Goal: find the pressure that brings the mean nearest-neighbour distance of HfTiSn2O6 (I4mm) to 1.991 Å, give or take 0.001 Å. Method: PBEsol, code: VASP 6.6.1. Only 0, 4, 8 and 12 GPa are available as settings for a run.

The first run, at 0 GPa, gives 2.009 Å. The current result is too high. It helps to recall that pressure usually brings the atoms closer together. Following that, we moved to 4 GPa, with a result of 2.006 Å. Going further in the same direction, we run at 8 GPa and obtain 1.999 Å. A linear estimate from the last two runs points to about 12.6 GPa. We run at the closest available setting, 12 GPa, and get 1.991 Å. That is close enough to 1.991 Å to count, so the search ends after four runs.